Searching among crystals of three elements for a crystal with a chosen formation energy

The aim is to find which of 9 crystals of three elements has a formation energy of -1.9183 eV/atom, within 0.0700 eV/atom, calculating one candidate at a time with r2SCAN in VASP.

Each candidate comes with a known mean atomic mass, listed here.

\begin{tabular}{lr}
\hline
candidate & mean atomic mass (u) \\
\hline
In5As4P (R3m) & 90.5 \\
Al4AsN3 (P-43m) & 28.1 \\
Mg3AsP (Pmm2) & 35.8 \\
SnSiO4 (P-6m2) & 35.1 \\
InSnO4 (I-4m2) & 49.6 \\
SnSiO4 (Ima2) & 35.1 \\
AlIn2N3 (P-3m1) & 49.8 \\
KMgF3 (cubic perovskite) & 24.1 \\
SrNiO3 (P6\_3/mmc) & 38.9 \\
\hline
\end{tabular}

Guiding the choice is a rule from earlier results for crystals of three elements: a higher mean atomic mass mostly comes with a higher formation energy. Starting with SnSiO4 (P-6m2), the calculation gives -2.1800 eV/atom. The value lies below the target. A candidate with a higher mean atomic mass is needed. SrNiO3, at 38.9 u, gives -1.9548 eV/atom. The search is complete after two runs, since this crystal meets the target.